# Locating the thickness of a film with (110) faces at which ZrN (rock salt) reaches a target surface energy

At which thickness of a film with (110) faces does the surface energy of ZrN (rock salt) reach 2.98 J/m², within 0.01 J/m²? This is answered with PBEsol calculations in VASP 6.6.1. Runs are available only at 4.8, 6.4, 8 and 9.6 Å.

The search begins at 9.6 Å, with a result of 2.82 J/m². The first run used the setting at one end of the range, and its value came out too low. That leaves only the settings on one side, so 8 Å is tried next. It gives 2.93 J/m².

Right direction, too short a step. The next run, at 6.4 Å, gives 2.94 J/m². The value moved toward the target without reaching it, so the next run goes further, to 4.8 Å. It gives 2.98 J/m². This meets the target of 2.98 J/m² within tolerance, so no further runs are needed.